The question here concerns Mg4CBr4 (I4/mmm): what pressure brings its volume per atom to 19.7 Å³, give or take 0.1 Å³? Calculations with PBE, carried out in Quantum ESPRESSO, provide the answer. The calculations, however, can only be carried out at 0, 1.5, 3 and 6 GPa, and at no other settings.

At 0 GPa, the initial run gives a value of 20.3 Å³. The result up to this point is too high. It is known that pressure lowers the volume per atom, so the setting has to be shifted accordingly, and with 3 GPa the calculation gives 19.2 Å³. The linear estimate based on the two most recent runs is about 1.6 GPa. Since 1.5 GPa is the nearest setting available, we calculate there and find 19.7 Å³. This lies within the tolerance of the target, so the search ends here.

The runs described above are gathered in the table that follows, arranged in the order in which they were performed.

| pressure (GPa) | volume per atom (Å³) |
|---|---|
| 0 | 20.3 |
| 3 | 19.2 |
| 1.5 | 19.7 |